We want a crystal with a volume per atom of 22.06 Å³, give or take 0.40 Å³, from a set of 11 crystals that contain arsenic. Each candidate gets its own PET-OMAD-S+D3(BJ) calculation in UPET 0.3.1.

The table below gives the mean atomic mass of each candidate, which is known beforehand.

\begin{tabular}{lr}
\hline
candidate & mean atomic mass (u) \\
\hline
AlGa2As3 (I-4m2) & 65.2 \\
Ga2In2SbAsP2 (Cm) & 78.5 \\
AlIn2Sb2As (Imm2) & 95.8 \\
AlInSbAs (Pmm2) & 84.6 \\
AlInAsP (R3m) & 61.9 \\
Ga4As2PN (Ama2) & 59.2 \\
Al4Ga3As6N (R3m) & 55.8 \\
Al2Ga4Sb3As3 (Cm) & 76.9 \\
AsNO (Cc) & 35.0 \\
Al5As2P3 (Imm2) & 37.8 \\
Al2Ga3As2P3 (R3m) & 50.6 \\
\hline
\end{tabular}

For crystals that contain arsenic, the mean atomic mass and the volume per atom have mostly risen together in earlier results. So we pick candidates with that in mind. For AlInSbAs, the first candidate, the calculation gives 27.53 Å³. Since the result is too high, we turn to Ga4As2PN, which has a lower mean atomic mass (59.2 u). It gives 18.08 Å³. The linear estimate is a mean atomic mass of about 69.9 u. AlGa2As3, whose mean atomic mass is 65.2 u, comes nearest and gives 22.10 Å³. Found it after three runs. The search ends.